Which of 13 crystals of four elements has a density of 6.339 g/cm³, within 0.200 g/cm³? To find out, we calculate the density with MACE-MPA-0+D3(BJ) in MACE for one candidate after another. Before the search, we already know the mean atomic mass of each candidate, as listed below.

| candidate | mean atomic mass (u) |
|---|---|
| Na2TaNbO6 (P4/m) | 41.58 |
| MgZn2CdS4 (Pm) | 49.46 |
| AlGaP2S8 (C2) | 34.59 |
| Hf2SiPbO8 (I-4m2) | 60.02 |
| CuPH2O2 (C2/m) | 21.42 |
| In3Sb3Te8Se (Cm) | 120.63 |
| Be3Cd3Se5S (P3m1) | 65.93 |
| Ba2ScNbO6 (P4/mmm) | 50.85 |
| Ge2SnS2O4 (P1) | 43.57 |
| WMoTe2Se2 (P3m1) | 115.49 |
| Zn2Cd4SeS5 (P3m1) | 68.31 |
| Cd4TeSe2S (Cm) | 95.91 |
| Bi2IBrO2 (P4mm) | 109.46 |

The choice is guided by what earlier results show for crystals of four elements: where the mean atomic mass is higher, the density is mostly higher as well.

1. We start with Hf2SiPbO8. Its density is 8.035 g/cm³.
2. Since the result exceeds the target, the next choice is AlGaP2S8, whose mean atomic mass of 34.59 u is lower. It yields 2.695 g/cm³.
3. Drawing a straight line through the last two results, we expect the target near a mean atomic mass of 51.94 u. Ba2ScNbO6, with 50.85 u, is the nearest remaining candidate and gives 5.906 g/cm³.

The search ends here without a match. Judging by the results so far and the rule that guided the search, the crystal we are looking for should have a mean atomic mass between 50.85 u and 60.02 u, but none of the candidates not yet computed falls in that range. The closest result came from Ba2ScNbO6, at 5.906 g/cm³.